This search covers 15 crystals of space group R3m. The target is an effective hole mass of 0.91 mₑ, within 0.05 mₑ, calculated with r2SCAN+rVV10 in VASP for one candidate at a time.

The table below lists the minimum direct gap for each candidate, taken from earlier calculations.

```
candidate   minimum direct gap (eV)
MoH3F3                        3.443
Al2SbAs                       0.887
GeSb2Te3S                     0.426
Ge4SnTe4Se                    0.687
ScBiTe2S                      0.942
MoTe2                         1.147
GeSb2Te2S2                    0.974
Ga2TeSe                       0.867
BN                            5.379
ZnSiN2                        1.132
MoSe2                         1.553
HgPbS2                        1.298
Ga2SeS                        1.747
ScGeBiTe4                     0.931
BAsN2                         1.581
```

For crystals of space group R3m, previous results indicate that the effective hole mass is mostly larger where the minimum direct gap is larger. Candidates are chosen accordingly. The search begins with Ga2TeSe. Its effective hole mass is calculated as 0.27 mₑ. This is too low, so a crystal with a larger minimum direct gap is taken next: Ga2SeS, whose minimum direct gap is 1.747 eV. It gives 0.40 mₑ. A linear estimate places the target at a minimum direct gap of about 5.199 eV. Among the remaining candidates, BN is nearest with 5.379 eV, and its result is 0.94 mₑ. This matches the target of 0.91 mₑ within the tolerance, so the search is complete.